### Screening crystals that contain cadmium for a prescribed formation energy

Which of 11 crystals that contain cadmium has a formation energy of -0.709 eV/atom, within 0.040 eV/atom? Candidates are calculated one at a time with PBEsol in Quantum ESPRESSO. Previous calculations give the mean nearest-neighbour distance of all candidates. They are shown in the following table.

```
candidate    structure  mean nearest-neighbour distance (Å)
SrCd4Ir           Pmma                               2.7797
Zn4CdS5            R3m                               2.3335
MgZn4CdO6           P3                               1.9803
Cd2HgSeS2         P3m1                               2.5525
Cd3Cu7Ag2        P-4m2                               2.6614
Zn3CdHgSe5        Imm2                               2.4872
Zn3CdSe4O12        P-1                               1.8117
Zn5CdTeSeS4         Cm                               2.3704
Cd4TeSe3        P6_3mc                               2.6622
Cd2Hg2Te3S          Pm                               2.6787
Cr2CdS4         spinel                               2.4010
```

Earlier results for crystals that contain cadmium show that those with a larger mean nearest-neighbour distance mostly have a higher formation energy. This guides the choice among the candidates. For Zn4CdS5, the first candidate, the formation energy is -0.765 eV/atom. The value lies below the target. The next choice is Zn5CdTeSeS4, with a larger mean nearest-neighbour distance of 2.3704 Å. It gives -0.669 eV/atom. This value is within the tolerance. The search ends with this crystal, after two runs.